A series of GLLB-SC calculations in GPAW 26.7.0 was undertaken to establish the pressure at which the minimum direct gap of Ba2ZrTiO6 (Pmm2) lies within 0.01 eV of 4.66 eV. Structural relaxation had been carried out in advance with PBEsol, and the resulting geometries were used as given. Only the settings 0, 3, 6 and 9 GPa are open to calculation in the present work.

The initial run was made at 0 GPa and produced 4.79 eV. The first run used the setting at one end of the range, and its value came out too high. That leaves only the settings on one side, so 6 GPa is tried next. It gives 4.67 eV. The tolerance is met, and the search is accordingly closed.